We search 9 crystals that contain hafnium for one with a formation energy of -2.81 eV/atom, within 0.09 eV/atom. One candidate at a time is calculated with r2SCAN in the unnamed code.

The table below lists the mean atomic mass of each candidate, which is already known.

```
candidate,structure,mean atomic mass (u)
Hf3SnO8,Cmmm,65
Ca2Hf2S3O3,Fmm2,58
HfNb3O8,R-3m,49
HfCu2P2,P-3m1,74
ZrHf3In4N8,I4mm,75
Hf3VN4,Pm-3m,80
Zr3HfO8,R-3m,48
Hf2NbVN4,P-1,70
ZrHfNbN3,P3m1,67
```

Earlier results for crystals that contain hafnium show that those with a higher mean atomic mass mostly have a higher formation energy. This rule guides the choice of the next candidate.

Candidate 1 is Hf3VN4, with a calculated formation energy of -1.77 eV/atom.

Too high. Following the rule of thumb, we pick Hf2NbVN4, with a lower mean atomic mass of 70 u. The result is -1.56 eV/atom.

Hf2NbVN4 gives a result further from the target, although the rule of thumb suggested otherwise. Other factors besides the mean atomic mass play a role. The search continues. To lower the result, we choose a lower mean atomic mass. The candidate Ca2Hf2S3O3 (58 u) gives -2.78 eV/atom.

The result lies within the tolerance around the target, which makes this crystal the answer to the search.